The question here is at which thickness of a film with (100) faces the mean nearest-neighbour distance of Nb2CN (Imm2) reaches 2.1252 Å, to within 0.0010 Å. We answer it with SevenNet-0 calculations in SevenNet. Only a fixed set of settings is available for the runs, namely 4.5, 6, 7.5 and 9 Å.

A first run at 7.5 Å returns 2.1523 Å. We are above the target. To learn which way to go, we need a second run, and at 4.5 Å it gives 2.1257 Å. The value is within the tolerance, which completes the search after two runs.